We search for the strain along [100] under uniaxial stress that brings the band gap of Ba2SrTi3O9 (Amm2) to 2.529 eV, within 0.007 eV, using r2SCAN calculations in GPAW 26.7.0. Only the settings -2.25, -1.5, -0.75 and 0 % are accessible to the calculations.

A first run at -0.75 % gives 2.482 eV. The value is too low. With a single run the direction is unclear, so a second run is made at 0 %. It gives 2.445 eV. Fitting a straight line to the last two runs puts the target near -1.70 %. At -1.5 %, the nearest available setting, the result is 2.533 eV. The result is within tolerance, which ends the search after three runs.